The biaxial strain in the (100) plane at which GaCuW2O8 (P2) has a mean nearest-neighbour distance of 1.919 Å (tolerance 0.001 Å) is determined from a series of CHGNet 0.3.0 calculations with the chgnet package. Calculations are available only at -1.5, -0.75, 0, +0.75 and +1.5 %.

The first run, at −0.75 %, gives 1.917 Å.

It is known that stretching a crystal usually moves its atoms apart. As the value so far is too low, the search continued with +0.75 %. The result was 1.922 Å.

A straight line through the last two runs reaches the target at about −0.15 %. The nearest available setting is 0 %, which gives 1.919 Å.

This meets the target within the tolerance. No further runs were made.